The aim was to find the strain along [001] under uniaxial stress at which the uniaxial stress of SnGeSiC (Pmn2_1) came to 1.4 GPa, within 0.1 GPa. The runs used MACE-MPA-0 in MACE 0.3.16. Only a fixed set of settings was available for the simulations: -2, -1, +1 and +2 %.

The initial run was made at +1 % and gave 0.7 GPa.

The value so far was too low. Since more stretching needs more tensile stress, the next run used +2 %, which gave 1.4 GPa.

The run at +2 % gave 1.4 GPa, close enough to 1.4 GPa, and the search ended after two runs.